To find a crystal with a longitudinal speed of sound of 6.948 km/s (tolerance 0.070 km/s) among 11 crystals that contain aluminium, we calculated candidates individually with PBEsol in the unnamed code. The mean atomic mass of each candidate is already known and listed below.

```
candidate	mean atomic mass (u)
AlIn3Sb3P (R3m)	96.0
Al4Ni3Pt (Cmmm)	59.9
AlFe6Ge2 (P-62m)	56.4
AlWAsC (P3m1)	74.4
MnAlFePt (F-43m)	83.2
Al6As5P (Cm)	47.3
TaAlCoPt (P4mm)	115.5
Al7Sb2As4P (R3m)	54.5
Al4GaAsP4 (R3m)	37.6
AlCd2Cu5 (I4/mmm)	71.2
Al3GaInSb5 (R3m)	87.4
```

In earlier results for crystals that contain aluminium, those with a higher mean atomic mass were mostly found to have a lower longitudinal speed of sound, and the candidates were selected accordingly.

We began with TaAlCoPt, whose longitudinal speed of sound comes out as 5.188 km/s. With the value below the target, we turned to AlWAsC, whose mean atomic mass is lower at 74.4 u, giving 5.111 km/s. This step, to AlWAsC, went against the rule of thumb, indicating that the mean atomic mass alone does not decide. The search was continued. Next, Al4GaAsP4 was chosen for its lower mean atomic mass of 37.6 u, since the previous value was too low. It yields 6.931 km/s. No other candidates were needed, because this crystal meets the target of 6.948 km/s within the tolerance.